**CoNi3Si8 (Cmmm): the biaxial strain in the (001) plane that gives a chosen mean nearest-neighbour distance**

Search over biaxial strain in the (001) plane for CoNi3Si8 (Cmmm). Target mean nearest-neighbour distance: 2.322 Å within 0.001 Å. Each run is a MACE-MPA-0 calculation in MACE 0.3.16. Calculations can be done for -0.5, 0, +0.5 and +1 % and for no other settings.

Run 1, at 0 %: 2.327 Å. Current value: too high. Since stretching a crystal usually moves its atoms apart, the search moves toward −0.5 %. The run at −0.5 % gives 2.322 Å. The value is within the tolerance. The target was 2.322 Å. Runs made: two runs.